## Search for the share of Al replaced by Ga that gives AlH3 (Fd-3m) a target band gap

At which share of Al replaced by Ga does AlH3 (Fd-3m) have a band gap of 1.547 eV? A deviation of up to 0.200 eV is accepted. The search uses r2SCAN calculations run in VASP 6.6.1. No runs can be made at settings other than 0, 25, 50, 75 and 100 %.

A first run at 25 % gives 2.639 eV. The result lies above the target. The direction of change is not yet known. A second run follows at 50 %. It gives 1.651 eV. The condition is fulfilled. No further runs are needed.